**Finding a target band gap among films that contain gallium**

We search 11 films that contain gallium for a band gap of 2.471 eV within 0.100 eV, running LDA in GPAW 26.7.0 on one candidate after another. The table below lists the mean nearest-neighbour distance of each candidate from earlier calculations.

| candidate | crystal structure | film | mean nearest-neighbour distance (Å) |
|---|---|---|---|
| Al2GaAsP2(11-20) | P3m1 | 5.9 Å | 2.3491 |
| TiNbGa2(110) | Pmmm | 4.5 Å | 2.7664 |
| Ga2GeTe(11-20) | R3m | 8.3 Å | 2.4867 |
| GaCuSe2(110) | I-42d | 7.8 Å | 2.3337 |
| MnGaSn(100) | P4/nmm | 4.0 Å | 2.5187 |
| GaAlAs2(010) | Cm | 7.9 Å | 2.4104 |
| YTi2Ga4(101) | I4/mmm | 4.2 Å | 2.5931 |
| AlGa2In2As5(010) | Cm | 6.1 Å | 2.4673 |
| Ga2S3(110) | Imm2 | 13.7 Å | 2.2309 |
| RbGaF4(100) | I-4m2 | 14.8 Å | 1.9622 |
| LaGa3Pd(100) | I-4m2 | 6.3 Å | 2.6044 |

Within films that contain gallium, a larger mean nearest-neighbour distance mostly means a smaller band gap, as earlier results show. This trend steers the selection.

1. We start with Al2GaAsP2(11-20), which gives 0.343 eV.
2. To raise the value, we pick a crystal with a smaller mean nearest-neighbour distance, RbGaF4(100) at 1.9622 Å. It gives 4.632 eV.
3. Fitting a straight line to the last two points gives a mean nearest-neighbour distance of roughly 2.1571 Å. Of the remaining crystals, Ga2S3(110) comes closest at 2.2309 Å. It yields 2.144 eV.

The search ends without a match. The results so far and the search rule put the wanted crystal at a mean nearest-neighbour distance between 1.9622 Å and 2.2309 Å, but no untried candidate falls in that range. The closest result belongs to Ga2S3(110), at 2.144 eV.